At which biaxial strain in the (0001) plane does the mean nearest-neighbour distance of TaNb2C3 (P-6m2) come to 2.17 Å, within 0.01 Å? We find out with PBEsol in GPAW 26.7.0. Our data set gives results at -1.2, 0, +1.2 and +2.4 % only.

We start at −1.2 %. The result is 2.10 Å. Physics points the way here: stretching a crystal usually moves its atoms apart. With the value too low, we pick +1.2 %. The result is 2.15 Å. The linear estimate from the last two runs is about +2.2 %. The nearest setting we can use is +2.4 %. The result is 2.18 Å. We are within the tolerance now, and the search stops after three runs.